### Searching among films with (10-10) faces for a wanted surface energy

I tried to identify which of 12 films with (10-10) faces has a surface energy matching 0.42 J/m² within 0.07 J/m². For this I ran SevenNet-0 calculations in SevenNet, one candidate at a time.

The table below lists the mean nearest-neighbour distance of each candidate, taken from earlier calculations.

```
candidate,crystal structure,film,mean nearest-neighbour distance (Å)
In3Ni2(10-10),P-3m1,11.3 Å,2.61
GaAgO2(10-10),R-3m,4.3 Å,2.00
Pd2Si(10-10),P-62m,16.8 Å,2.44
GeTe(10-10),NiAs type,14.7 Å,2.91
PtBi(10-10),NiAs type,11.3 Å,2.82
KAlMo2O8(10-10),P-3m1,4.9 Å,1.84
InAlN2(10-10),R-3m,5.4 Å,1.96
TaNbC2(10-10),P-3m1,8.1 Å,2.21
Nb2AlC(10-10),P6_3/mmc,5.4 Å,2.27
ZnS(10-10),P6_3mc,10.9 Å,2.27
MnBi(10-10),NiAs type,3.7 Å,2.81
Zn2SeS(10-10),P6_3mc,3.4 Å,2.30
```

Since earlier results for films with (10-10) faces show that a larger mean nearest-neighbour distance mostly means a lower surface energy, I used the mean nearest-neighbour distance to decide where to look next.

For Nb2AlC(10-10), the first candidate, I got a surface energy of 2.45 J/m². Because the result was too high, I looked for a larger mean nearest-neighbour distance and chose GeTe(10-10) at 2.91 Å. I got 0.21 J/m². A straight line through the last two results puts the target at a mean nearest-neighbour distance of about 2.85 Å. Of the candidates left, PtBi(10-10) (2.82 Å) comes nearest, and it gave 0.46 J/m². That meets the target of 0.42 J/m² within the tolerance, so this is the crystal I wanted, found after three runs.